This section searches 11 crystals that contain scandium for an effective hole mass of 0.651 mₑ within 0.030 mₑ. Each candidate is calculated in turn with SCAN in VASP. For the structures, we rely on a prior relaxation with r2SCAN.

The table below collects the minimum direct gap of every candidate from earlier calculations.

| candidate | minimum direct gap (eV) |
|---|---|
| Sc4AlN5 (R-3m) | 1.713 |
| Sc4GaN5 (R-3m) | 1.737 |
| Y2Sc2AlN5 (C2/m) | 1.447 |
| LaScB2Te6 (R-3) | 1.393 |
| LaYSc2O6 (P4/mmm) | 3.018 |
| ScAlO3 (R3c) | 5.355 |
| LaSc3S6 (Imm2) | 1.393 |
| YSc4N5 (R-3m) | 1.189 |
| LaSc3O6 (Imm2) | 4.136 |
| Y2Sc3Al3N8 (Cm) | 1.623 |
| Sc4InN5 (R-3m) | 1.794 |

For crystals that contain scandium, earlier results link a larger minimum direct gap to a mostly larger effective hole mass, and the search relies on this link.

1. For the first candidate, LaScB2Te6, the calculation yields 0.398 mₑ.
2. This is too low, so we turn to a crystal with a larger minimum direct gap: LaYSc2O6, with 3.018 eV, which gives 0.726 mₑ.
3. To bring the result down, we take a crystal with a smaller minimum direct gap, namely Sc4GaN5 at 1.737 eV. Its result is 0.642 mₑ.

This crystal is the one the search looks for, so it ends here.